**Finding the strain along [001] under uniaxial stress that gives Cu3Au (Cu3Au type) the wanted mean nearest-neighbour distance**

We look for the strain along [001] under uniaxial stress that brings the mean nearest-neighbour distance of Cu3Au (Cu3Au type) to 2.610 Å, with a tolerance of 0.002 Å. The calculations use EAM as implemented in LAMMPS 22 Jul 2025. The calculations are limited to a fixed set of settings, namely 0, +1, +2 and +3 %.

The first run, at +2 %, gives 2.620 Å. The value is above the target. One run alone cannot tell us the direction, so we try +1 % next and obtain 2.630 Å.

A straight line through the last two runs reaches the target at about +3.0 %. The nearest available setting is +3 %, which gives 2.610 Å. Since this lies within the tolerance, no further runs are needed.

Here are all of the runs from this part, in the order in which they were made.

```
strain (%)	mean nearest-neighbour distance (Å)
2	2.620
1	2.630
3	2.610
```